### Screening crystals of space group Cmcm that contain oxygen by band gap

I am looking for a crystal among 12 crystals of space group Cmcm that contain oxygen whose band gap is 3.014 eV, within 0.200 eV. Each candidate is calculated in turn with PBEsol in SIESTA 5.4.2. All structures had first been relaxed using PBE. The candidates and their known mean atomic masses are:

\begin{tabular}{lr}
\hline
candidate & mean atomic mass (u) \\
\hline
Mn4O5 & 33.3 \\
La3NbO7 & 56.5 \\
Fe4O5 & 33.7 \\
CrCoO4 & 29.2 \\
VCrO4 & 27.8 \\
SrHfO3 & 62.8 \\
Cr4O5 & 32.0 \\
NbCrO4 & 34.8 \\
CrBiO4 & 54.2 \\
LaY2NbO7 & 47.4 \\
Y2HfO5 & 54.5 \\
TaCrO4 & 49.5 \\
\hline
\end{tabular}

The choice is guided by earlier results for crystals of space group Cmcm that contain oxygen. In these, crystals with a higher mean atomic mass mostly also have a larger band gap. The calculation for Cr4O5, the first candidate, gives 0.000 eV. Too low, so I pick Y2HfO5, whose mean atomic mass is higher at 54.5 u. Its result is 4.230 eV. A linear estimate from the last two results gives a mean atomic mass of about 48.0 u. The closest remaining candidate is LaY2NbO7 (47.4 u). Its result is 2.916 eV. That matches the target of 3.014 eV, and the search stops after three runs.